Among 8 crystals that contain lutetium, we look for one whose density of states near the Fermi level lies within 0.007 states/eV per atom of 0.200 states/eV per atom. The calculations use GPAW 26.7.0 at the r2SCAN level, one candidate at a time. All structures were first relaxed with PBE and then used unchanged in the calculations.

For all candidates, the mean atomic mass is available in advance:

```
candidate   structure  mean atomic mass (u)
LuZnAlPd        F-43m                    93
SrLuAl4Ge4       P2/m                    66
LuAg2          I4/mmm                   130
BaLuAl4Ge4       P2/m                    71
LuGa5Co        P4/mmm                    83
LuInAg2       Heusler                   126
LuInAu2       Heusler                   171
CaLuAl4Ge4       P2/m                    61
```

The search draws on a trend seen in earlier results for crystals that contain lutetium, where a higher mean atomic mass mostly comes with a higher density of states near the Fermi level. For the first candidate, LuZnAlPd, the result is 0.377 states/eV per atom. The result lies above the target. We therefore move to a lower mean atomic mass and try CaLuAl4Ge4 (61 u), which gives 0.188 states/eV per atom. From the last two results, a linear estimate places the target at about 63 u in mean atomic mass. Among those left, SrLuAl4Ge4 is nearest, with 66 u, and returns 0.195 states/eV per atom. As this falls within the tolerance, the search ends with this crystal after three runs.